# Screening crystals of space group P6_3/mmc for a target maximum zone-centre phonon frequency without LO shift

Among 11 crystals of space group P6_3/mmc, one with a maximum zone-centre phonon frequency without LO shift of 709 cm⁻¹ to within 20 cm⁻¹ is sought. Candidates are calculated one after another, using PET-OMat-S in UPET.

The candidates and their mean nearest-neighbour distance, known from earlier calculations, are as follows.

```
candidate  mean nearest-neighbour distance (Å)
YMgGe                                     2.85
TiIn3C3                                   2.27
NiIrSi                                    2.41
BaHfS3                                    2.73
SrZrTe3                                   3.09
VCrN2                                     2.04
Hf4GaN3                                   2.33
Zr2MoC                                    2.46
Nb2Co3Ru                                  2.51
GaCuO2                                    1.91
CaZrTe3                                   3.08
```

Earlier results for crystals of space group P6_3/mmc show that those with a larger mean nearest-neighbour distance mostly have a lower maximum zone-centre phonon frequency without LO shift. This guides the choice of candidates. The first calculation, for NiIrSi, gives 381 cm⁻¹. Since the value falls short of the target, the search moves to a smaller mean nearest-neighbour distance and takes GaCuO2 (1.91 Å). Its result is 716 cm⁻¹. This meets the target within the tolerance, and the crystal sought is thus identified.